### Tuning the volume per atom of SiO2 (P3_221) by biaxial strain in the (0001) plane

For SiO2 (P3_221), we seek the biaxial strain in the (0001) plane at which the volume per atom equals 13.899 Å³ within 0.050 Å³, using PBE calculations in VASP. For reference, the available settings are -2, -1, 0, +1 and +2 %, and no others.

We begin at 0 %, which gives 13.430 Å³. The current value is too low. From physics, stretching a crystal usually gives it more volume, so the search steps to +1 %. This gives 13.670 Å³.

A straight line through the last two runs reaches the target at about +2.0 %. The nearest available setting is +2 %, which gives 13.914 Å³. The search is complete: +2 % gives 13.914 Å³, within the tolerance.